This search looks through 14 crystals that contain titanium for a bulk modulus of 151 GPa, within 6 GPa. I ran PET-OMat-S calculations in UPET for one candidate after another.

I start from the mean nearest-neighbour distance of the candidates, which earlier calculations have already determined. The values are listed below.

```json
[
  {"candidate": "Ti6SeS5 (P-6m2)", "mean nearest-neighbour distance (Å)": 2.491},
  {"candidate": "Ti3Nb3SnSb (R3)", "mean nearest-neighbour distance (Å)": 2.707},
  {"candidate": "HfTi3AlN3 (P-6m2)", "mean nearest-neighbour distance (Å)": 2.222},
  {"candidate": "TiSi4C5 (R3m)", "mean nearest-neighbour distance (Å)": 1.907},
  {"candidate": "ZrTiSi3Ge (C2)", "mean nearest-neighbour distance (Å)": 2.629},
  {"candidate": "TiAl2Co4W (P4/mmm)", "mean nearest-neighbour distance (Å)": 2.539},
  {"candidate": "Ti2Al5Ag (P2)", "mean nearest-neighbour distance (Å)": 2.772},
  {"candidate": "HfTiV2Si8 (Cm)", "mean nearest-neighbour distance (Å)": 2.487},
  {"candidate": "SrTiNi2Sb2 (R3m)", "mean nearest-neighbour distance (Å)": 2.563},
  {"candidate": "Ti3Al2W3 (R32)", "mean nearest-neighbour distance (Å)": 2.586},
  {"candidate": "HfTiTa2Si4 (Pmmm)", "mean nearest-neighbour distance (Å)": 2.609},
  {"candidate": "TiPtSi4 (R-3m)", "mean nearest-neighbour distance (Å)": 2.501},
  {"candidate": "TiVCrN3 (P3m1)", "mean nearest-neighbour distance (Å)": 2.063},
  {"candidate": "HfTi2MoC4 (P2/m)", "mean nearest-neighbour distance (Å)": 2.185}
]
```

I guide the choice by a trend seen in earlier results for crystals that contain titanium: those with a larger mean nearest-neighbour distance mostly have a lower bulk modulus.

I began with Ti3Nb3SnSb, whose bulk modulus I calculated as 130 GPa. Since the value falls short of the target, I took HfTiTa2Si4, whose mean nearest-neighbour distance is smaller at 2.609 Å. The result was 152 GPa. That matches the target of 151 GPa within the tolerance, so this is the crystal I was after.